Finding a crystal with a given effective hole mass among crystals that contain nitrogen

Among 10 crystals that contain nitrogen, we looked for an effective hole mass of 0.681 mₑ, within 0.010 mₑ. The effective hole mass was computed with LDA in FLEUR MaX-R8.1 for one candidate at a time. All structures were first relaxed with r2SCAN. Earlier calculations provide the band gap for all candidates. The table lists them.

<table>
<tr><th>candidate</th><th>band gap (eV)</th></tr>
<tr><td>Sc3Al2InN6 (P-1)</td><td>1.33</td></tr>
<tr><td>InBN2 (P-4m2)</td><td>0.82</td></tr>
<tr><td>MgWN2 (P6_3/mmc)</td><td>1.03</td></tr>
<tr><td>ScInN2 (P-4m2)</td><td>1.20</td></tr>
<tr><td>AlN (wurtzite)</td><td>4.27</td></tr>
<tr><td>AlGa5N6 (R3)</td><td>2.28</td></tr>
<tr><td>NaNbN2 (R-3m)</td><td>0.99</td></tr>
<tr><td>ScN (P6_3/mmc)</td><td>0.33</td></tr>
<tr><td>GaInN2 (P3m1)</td><td>0.33</td></tr>
<tr><td>NaTaN2 (R-3m)</td><td>1.21</td></tr>
</table>

For crystals that contain nitrogen, earlier results show that the effective hole mass is mostly larger where the band gap is larger. The search made use of this.

We began with GaInN2, which gives 0.150 mₑ. To raise the result, we chose AlGa5N6, whose band gap is larger (2.28 eV). This gives 0.480 mₑ. The value is too low. The next candidate, AlN, has a larger band gap of 4.27 eV and gives 0.679 mₑ. This crystal meets the target of 0.681 mₑ, and the search ends.